Finding a target volume per atom among crystals of three elements

Question: which of 11 crystals of three elements has a volume per atom of 12.4 Å³, within 0.7 Å³? Method: PBE in CP2K 2026.2, one candidate per run. The mean atomic mass of each candidate is already known and listed below.

| candidate | structure | mean atomic mass (u) |
|---|---|---|
| NiPtRu2 | P4/mmm | 114.0 |
| TiAlNi2 | Heusler | 48.1 |
| TiTaC2 | R3m | 63.2 |
| Pd4SiGe3 | Pm | 84.0 |
| Ti3NbGe4 | Pmmm | 65.9 |
| RuWC2 | P3m1 | 77.2 |
| SrCuPt | Imma | 115.4 |
| SrIn2Si2 | I4/mmm | 74.7 |
| ScNbC2 | P4/mmm | 40.5 |
| ZnSiSb2 | R3m | 84.2 |
| K2PtBr4 | P4/mmm | 84.7 |

Earlier data on crystals of three elements link the mean atomic mass to the volume per atom. A higher mean atomic mass there mostly means a larger volume per atom. This directs the search.

The first candidate is K2PtBr4. Its volume per atom comes out at 36.2 Å³.

This is too high. A crystal with a lower mean atomic mass is next: ScNbC2, with 40.5 u. It gives 11.6 Å³.

A linear estimate from the last two results gives a mean atomic mass of about 41.9 u. The closest remaining candidate is TiAlNi2, at 48.1 u. The result is 12.8 Å³.

The crystal meets the target. No further candidates are needed.